The question addressed by these r2SCAN calculations in VASP is at which pressure the density of RbBr (rock salt) equals 3.299 g/cm³, within a tolerance of 0.030 g/cm³. Only the settings 0, 1, 2, 3 and 4 GPa were available for the runs.

At 1 GPa, the first calculation gives a value of 3.512 g/cm³. At this point the result is too high. It is known that pressure raises the density. This points the search toward 0 GPa, where the value is 3.305 g/cm³. The value is close enough to the target, and the search ends after two runs.